We search among 9 crystals that contain gold for a crystal with a maximum zone-centre phonon frequency without LO shift of 321.3 cm⁻¹, within 7.0 cm⁻¹. We calculate the maximum zone-centre phonon frequency without LO shift for one candidate at a time with SevenNet-0 in SevenNet.

The following table gives the known mean atomic mass of each candidate.

```
candidate	structure	mean atomic mass (u)
NiAu2Sn3	R-3c	134.8
InAuTeSe	R3m	129.6
InAgAu2	I-4m2	154.2
LaAl3Au	I4mm	83.4
NaAuC2N2	R-3	45.3
Ni3Ag3Au2Sn4	P2/m	114.0
Cu2AgAu	Pmm2	108.0
Gd2AuSn4	P-4m2	140.9
CuAu5Sn6	P-3m1	146.7
```

The choice of candidates follows a trend seen in earlier results for crystals that contain gold. In these, a higher mean atomic mass usually comes with a lower maximum zone-centre phonon frequency without LO shift.

The first candidate is Ni3Ag3Au2Sn4, whose maximum zone-centre phonon frequency without LO shift comes out at 185.4 cm⁻¹. A lower mean atomic mass should raise the result, so we calculate Cu2AgAu, with 108.0 u, and find 201.9 cm⁻¹. Since the result is too low, the next candidate has a lower mean atomic mass. LaAl3Au (83.4 u) gives 317.1 cm⁻¹. This crystal fulfils the criterion, which concludes the search.